Searching among crystals that contain thallium for a wanted density

Here we search 12 crystals that contain thallium for one with a density of 7.505 g/cm³, with a tolerance of 0.100 g/cm³. Each step is a PBEsol calculation in VASP 6.6.1 for a single candidate.

Before starting, it helps to list what we already know: the mean atomic mass of every candidate.

| candidate | structure | mean atomic mass (u) |
|---|---|---|
| TlS | rock salt | 118.2 |
| Rb3Tl | Fm-3m | 115.2 |
| Tl2SbP3 | P-6m2 | 103.9 |
| Tl2S | CdI2 type | 146.9 |
| Tl2GeSe4 | P4/mmm | 113.9 |
| InTl | R-3m | 159.6 |
| TlPt | P6/mmm | 199.7 |
| SrTl3 | Cu3Au type | 175.2 |
| TlS | CsCl type | 118.2 |
| TlI | CsCl type | 165.6 |
| TlCl | CsCl type | 119.9 |
| TlBr | CsCl type | 142.1 |

For crystals that contain thallium, earlier results suggest that a higher mean atomic mass usually goes with a higher density. This helps us decide which candidate to try.

Our first calculation is for TlI, with a result of 7.763 g/cm³. Too high. The next candidate should have a lower mean atomic mass, so we take InTl, at 159.6 u, and get 9.812 g/cm³. This is a reminder that a rule of thumb can fail: InTl took us further from the target. The mean atomic mass is not the only factor, so we keep searching. To bring the value down toward the target, we try TlBr, with a lower mean atomic mass of 142.1 u. The result is 7.868 g/cm³. The result is above the target. Following the rule of thumb, we move to a lower mean atomic mass and choose TlCl (119.9 u), which gives 7.452 g/cm³. We are now close enough to the target of 7.505 g/cm³, and this crystal is the one we wanted.